Which of 11 crystals that contain selenium has a band gap of 4.793 eV, within 0.080 eV? To answer this, we calculated the band gap of the candidates one at a time, with TASK in GPAW 26.7.0. Before these calculations, the crystal structures had been relaxed with r2SCAN.

The table below gives the mean atomic mass of each candidate, which was known before the search began.

```
candidate         mean atomic mass (u)
MgSe (NiAs type)                    52
ZnSe (P4_2/mnm)                     72
AlAgSiTeSe3 (P1)                    75
ZnPbSe2 (Pmn2_1)                   108
GaCuSiSe4 (I-4)                     68
BeCdSe2 (P-4m2)                     70
Hg4Se3S (P-43m)                    134
KFeSe2 (C2/c)                       63
MgPbSeS (Pmm2)                      86
ZnHgSe2 (Pmn2_1)                   106
GeSe2 (I-42d)                       77
```

For crystals that contain selenium, previous results indicate that the band gap tends to be smaller where the mean atomic mass is higher, and the choice of the next candidate followed this trend. We began with KFeSe2 and obtained a band gap of 1.486 eV. This is too low, so we turned next to a crystal with a lower mean atomic mass, namely MgSe, whose mean atomic mass is 52 u. It gave 4.771 eV. That matches the target of 4.793 eV, and the search was complete.